The question is which of 10 crystals that contain aluminium has a volume per atom of 10.32 Å³, within 0.40 Å³. I calculate the volume per atom for one candidate at a time with MACE-MPA-0 in MACE.

The candidates and their known mean atomic masses:

```
candidate            mean atomic mass (u)
LaLu3Al4O12 (Im-3m)                  48.2
NaAlSi2O6 (C2/c)                     20.2
ZnAl2SnO6 (P-6m2)                    33.4
La2AlGa3Ni2 (Cmmm)                   78.9
La2Al8Ru (P4/mmm)                    54.1
TaAl2Ni (I-4m2)                      73.4
Al2SbP (Ima2)                        51.7
Al6WO12 (R-3)                        28.3
Al2Ga3As2N3 (R3m)                    45.5
AlCu (WC type)                       45.3
```

Guide for the search: among crystals that contain aluminium, earlier results show that a higher mean atomic mass mostly comes with a larger volume per atom.

I start with La2Al8Ru. Its volume per atom comes out as 20.36 Å³. The value is above the target. I move to NaAlSi2O6, whose mean atomic mass is lower (20.2 u), and obtain 10.48 Å³. The target of 10.32 Å³ is met by NaAlSi2O6, with 10.48 Å³. This concludes the search after two runs.